**Search among crystals that contain gallium for a set band gap**

The aim is to find, among 13 crystals that contain gallium, one with a band gap of 2.454 eV to within 0.100 eV. Each candidate is calculated in turn with AM05 in Quantum ESPRESSO 7.5. Structures used here come from earlier relaxations with PBE.

The following table gives the known mean atomic mass for all candidates.

```
candidate      structure  mean atomic mass (u)
ScGaIn2O6             R3                    44
Y2GaInN4           I-4m2                    52
GaIn2Sb2As          P3m1                   103
AlGa3O6               Cm                    33
GaB2Sb2As           P3m1                    68
GaInSbAs      I2_12_12_1                    95
GaIn3N4             P3m1                    59
Sc3GaN4            P-6m2                    33
Ta2Ga           P6_3/mmc                   144
AlGaIn8As4P6          P1                    75
Al2GaN3             P3m1                    28
GaHO2             Pmn2_1                    26
GaBPN                R3m                    31
```

Earlier results for crystals that contain gallium show that those with a higher mean atomic mass mostly have a smaller band gap. This guides the choice of candidates.

First, Al2GaN3: the result is 2.722 eV.

To bring the value down, the next candidate has a higher mean atomic mass. This is AlGa3O6 at 33 u, giving 2.430 eV.

That meets the target of 2.454 eV within the tolerance. The search ends here, after two runs.